Goal: among 11 films with (001) faces, find one with an electron affinity of 4.924 eV (tolerance 0.100 eV). Each candidate is calculated separately in GPAW 26.7.0 at the r2SCAN level.

From previous calculations, the band gap of each candidate is listed below.

| candidate | crystal structure | film | band gap (eV) |
|---|---|---|---|
| InAs(001) | Pa-3 | 11.1 Å | 0.614 |
| SrWO4(001) | I4_1/a | 5.9 Å | 4.933 |
| KHgS(001) | C2/m | 14.2 Å | 1.401 |
| CsGaS2(001) | C2/c | 11.0 Å | 3.248 |
| TaInO4(001) | P2/c | 10.3 Å | 3.286 |
| CaSO4(001) | Cmcm | 3.5 Å | 5.619 |
| YNbO4(001) | P2/c | 10.5 Å | 3.942 |
| SnS2(001) | Fd-3m | 10.4 Å | 1.222 |
| NaReO4(001) | I4_1/a | 8.7 Å | 3.879 |
| CsI3(001) | Pnma | 15.1 Å | 2.134 |
| SiO2(001) | C2/c | 10.3 Å | 2.702 |

Earlier results for films with (001) faces show that those with a larger band gap mostly have a smaller electron affinity. This guides the choice. For CsI3(001), taken first, the electron affinity is 4.109 eV. The result is below target. Next comes SnS2(001), whose band gap is smaller at 1.222 eV, and it gives 4.988 eV. That matches. Search done after two runs.